## Finding a target net spin moment per atom among crystals of space group F-43m

We look for a crystal with a net spin moment per atom of 0.36 μB, allowing 0.03 μB, among 12 crystals of space group F-43m. One candidate at a time is calculated with PBE in CP2K 2026.2. The crystal structures were relaxed beforehand with PBEsol, a different method from the one used for the values here.

The table below lists the density of states near the Fermi level of each candidate, taken from earlier calculations.

| candidate | DOS within 0.2 eV of the Fermi level (states/eV per atom) |
|---|---|
| MnAgPtPb | 0.397 |
| MnInNiPt | 0.590 |
| YNbFe4 | 0.708 |
| ScHfMn4 | 1.078 |
| NbFeCoSi | 0.295 |
| MnAlAgPt | 0.426 |
| MnNiAgGe | 0.445 |
| MnInNiAu | 0.540 |
| TiCo4W | 1.494 |
| ScHfFe4 | 0.625 |
| MnFeCoGe | 0.587 |
| TiNi4Mo | 1.300 |

Within crystals of space group F-43m, the net spin moment per atom has mostly been smaller where the density of states near the Fermi level is higher, according to earlier results. This rule, limited to crystals of space group F-43m, steers the choice of candidates.

1. The first candidate is ScHfFe4, with a net spin moment per atom of 1.01 μB.
2. That is too high, so the next candidate has a higher density of states near the Fermi level: TiNi4Mo, with 1.300 states/eV per atom. It gives 0.37 μB.

The search ends with this crystal, after two runs.